**Adjusting the pressure until HfB2 (P6/mmm) has the wanted basal-plane product of resistivity and mean free path**

The question is at which pressure the basal-plane product of resistivity and mean free path of HfB2 (P6/mmm) reaches 20.74 ×10⁻¹⁶ Ω m², within 0.03 ×10⁻¹⁶ Ω m². I answer it with r2SCAN calculations in the unnamed plane-wave code. I can run the calculations at 0, 2.5, 5, 7.5 and 10 GPa and at no other settings.

I start at 10 GPa and get 20.57 ×10⁻¹⁶ Ω m². A value below the target came from the very first run, which used an extreme setting. Only the settings on the opposite side are left, and 7.5 GPa is tried next, giving 20.69 ×10⁻¹⁶ Ω m². Since the last step goes the right way without getting there, I try 5 GPa, further on, and get 20.82 ×10⁻¹⁶ Ω m². Although 20.74 ×10⁻¹⁶ Ω m² falls between the results for the neighbouring settings 5 GPa and 7.5 GPa, neither of them comes within the tolerance, so the search ends without a match. Of the two, 7.5 GPa comes closest with 20.69 ×10⁻¹⁶ Ω m², and interpolating linearly between them puts the target near 6.5 GPa.